**Density of TiMoN2 (P-6m2) as a function of pressure**

This search looks for the pressure that gives TiMoN2 (P-6m2) a density of 7.32 g/cm³, with a tolerance of 0.01 g/cm³. All runs use PET-OMat-S in UPET 0.3.1. The available settings are limited to 0, 3, 6 and 9 GPa.

Starting at 0 GPa gives a value of 7.19 g/cm³.

It is known that pressure raises the density. The value so far being too low, 6 GPa was chosen next and gave 7.32 g/cm³.

The target of 7.32 g/cm³ is met within the tolerance, and the search is complete.